**On the dependence of the mean nearest-neighbour distance of Si2Ge3Sn (Imm2) on strain along [010] under uniaxial stress**

Calculations with LDA, run in VASP, are used to locate the strain along [010] under uniaxial stress at which the mean nearest-neighbour distance of Si2Ge3Sn (Imm2) comes to 2.406 Å, with a tolerance of 0.001 Å. Calculations are available at -3, -2, -1 and 0 % and at no other settings.

The search opens with a run at 0 %, which gives 2.413 Å. So far the result is too high. It is known that stretching a crystal usually moves its atoms apart, and this points the search toward -2 %. The value there is 2.399 Å.

The linear estimate from the last two runs is about -1.0 %, and the nearest available setting, -1 %, yields 2.406 Å. That is close enough to the target of 2.406 Å, so no further run is needed.